Question: which of 11 crystals of three elements reaches an effective hole mass of 2.0 mₑ, to within 0.1 mₑ? Candidates are run one after another with r2SCAN in VASP. The structures used here come from an earlier relaxation with rev-vdW-DF2.

Earlier calculations give the band gap of each candidate, listed below.

```
candidate	structure	band gap (eV)
Ge4Te3S	Pm	0.3
MoTeSe	Pmmn	0.9
Sn3Se5S	P3m1	0.8
In2Ge2O5	P-3m1	0.5
CdSnS2	R3m	0.9
MgPbO2	Amm2	1.0
W4SeS7	P3m1	1.0
Ba3SnI8	P3m1	1.9
Cd2PI	P3m1	0.4
AlSbO3	P4mm	1.4
WMoO6	Pmn2_1	1.5
```

For crystals of three elements, earlier results point to a rule: a larger band gap usually means a larger effective hole mass. That guides the choice of candidates.

The first candidate is In2Ge2O5, with an effective hole mass of 1.2 mₑ.

The result is below the target, so the next candidate should have a larger band gap. MgPbO2, with 1.0 eV, comes out at 0.8 mₑ.

The rule of thumb fails for MgPbO2, whose result is further from the target. So the band gap alone isn't enough, and the search continues. Since that is too low, we pick Ba3SnI8, whose band gap is larger at 1.9 eV. Its result is 1.9 mₑ.

That fits, so the search stops with this crystal.